## Choosing the shear strain between [001] and [110] that gives ZnAu (CsCl type) a target Fermi velocity

For ZnAu (CsCl type), we look for the shear strain between [001] and [110] at which the Fermi velocity comes to 14.95 ×10⁵ m/s, allowing a deviation of 0.01 ×10⁵ m/s. Each run uses PBE in VASP. Calculations are available only at the following settings: 0, +1.5, +3 and +4.5 %.

Starting at 0 %, the calculation yields 15.22 ×10⁵ m/s.
Here the first result is too high, and it came from an extreme setting. That leaves settings on one side only. Taking +1.5 % next, we obtain 15.16 ×10⁵ m/s.
That step went the right way but not far enough, so the next run is at +4.5 %, further on. It gives 14.96 ×10⁵ m/s.
With 14.96 ×10⁵ m/s at +4.5 %, the target is met. In total, three runs were needed.